The biaxial strain in the (100) plane at which the band gap of TiWO5 (Pmn2_1) reaches 0.832 eV, within 0.020 eV, is sought by calculations with PBE in CP2K 2026.2. Calculations are available for -1.5, -0.75, 0, +0.75 and +1.5 % only.

At 0 %, the first run yields 0.943 eV.

As the result is too high and its dependence on the setting is not yet known, -1.5 % is tried as a second point. It yields 0.684 eV.

Linear estimation from the last two results gives about -0.64 %. At -0.75 %, the nearest setting available, 0.818 eV is obtained.

The target is thus met within the tolerance after three runs.